Matching a wanted minimum direct gap within a set of films with (11-20) faces that contain selenium

We now ask which of 11 films with (11-20) faces that contain selenium has a minimum direct gap of 2.0 eV, within 0.1 eV. The minimum direct gap is calculated with PBEsol in Quantum ESPRESSO, one candidate at a time. The following table gives the mean nearest-neighbour distance for each candidate, as obtained in earlier calculations.

```
candidate           crystal structure   film  mean nearest-neighbour distance (Å)
MgPbSeS(11-20)                    R3m  4.0 Å                                 2.52
MgCdSe2(11-20)                    R3m  8.5 Å                                 2.55
ZnBe3Se2S2(11-20)                 R3m  9.0 Å                                 2.13
Cd2Pb3Te4Se(11-20)               R-3m  8.8 Å                                 2.85
Cd3HgTe3Se(11-20)                 R3m  6.8 Å                                 2.72
Sc2SeSO(11-20)                 P6_3mc  3.6 Å                                 2.23
SnPb2Te2Se(11-20)               P-3m1  8.9 Å                                 2.91
Zn2Cd3Se2S3(11-20)                R3m  6.1 Å                                 2.38
PtTeSe(11-20)                    P3m1  3.9 Å                                 2.42
Zn2CdSe3(11-20)                  P3m1  6.1 Å                                 2.43
MgHg2SeS2(11-20)                 P3m1  6.3 Å                                 2.48
```

Among films with (11-20) faces that contain selenium, a larger mean nearest-neighbour distance has mostly gone together with a smaller minimum direct gap in earlier results. This helps us decide which candidate to try next.

The first candidate is Cd3HgTe3Se(11-20), and its minimum direct gap comes out as 1.2 eV.

This is too low, so we turn to a crystal with a smaller mean nearest-neighbour distance: Zn2CdSe3(11-20), whose mean nearest-neighbour distance is 2.43 Å. It gives 1.7 eV.

A linear estimate gives a mean nearest-neighbour distance of about 2.26 Å. Among the remaining candidates, Sc2SeSO(11-20) comes closest at 2.23 Å. It gives 1.9 eV.

This crystal is the one we were looking for, so the search ends here.